**Adjustment of biaxial strain in the (110) plane to reach a prescribed volume per atom for IrRuO4 (P-42_1m)**

At which biaxial strain in the (110) plane does the volume per atom of IrRuO4 (P-42_1m) come to 10.977 Å³, within 0.050 Å³? This is answered by r2SCAN calculations carried out in VASP. Runs are restricted to -3, -1.5, 0, +1.5 and +3 %, and no other settings can be used.

A first run is made at 0 %, giving 10.590 Å³.

It is known that stretching a crystal usually gives it more volume. With the current value too low, +3 % was therefore chosen next, and 11.077 Å³ was obtained.

Since the target falls between the values at 0 % and +3 %, a run at +1.5 % follows, yielding 10.830 Å³.

The search ends without a match. The results for +1.5 % and +3 %, which are adjacent settings, bracket 10.977 Å³, yet both fall outside the tolerance. +3 % comes closest, at 11.077 Å³. Linear interpolation places the target at roughly +2.4 %.